At which share of Mg replaced by Cd does the electronic permittivity of MgZnS2 (P3m1) come to 5.390, give or take 0.060? We answer this with PBEsol runs in VASP 6.6.1. The available settings are limited to 0, 33.3, 66.7 and 100 %, and the answer must be sought among these.

Starting point 0 %, result 5.044. Since the first run already used an extreme setting and its value was too low, the search can only move one way. 33.3 % is next and gives 5.369. That is within the tolerance, so the search stops here after two runs.